Setting the mean nearest-neighbour distance of BaSrCoNiO5 (Pmmm) with the pressure: a worked example

Here is our question. At which pressure does the mean nearest-neighbour distance of BaSrCoNiO5 (Pmmm) reach 2.0638 Å, within 0.0020 Å? We answer it with PBE calculations in VASP. Only the following settings can be chosen for a run: 0, 2, 4, 6 and 8 GPa.

At 8 GPa, the first calculation yields 2.0336 Å. The current value is too low. Here the physics helps, since pressure usually brings the atoms closer together. The next setting is therefore 4 GPa. It gives 2.0482 Å. Let us use a straight line through the last two results. It suggests about −0.3 GPa. The closest setting we can run is 0 GPa. The result there is 2.0645 Å. 0 GPa is the answer. It gives 2.0645 Å, which meets the target of 2.0638 Å. This took three runs.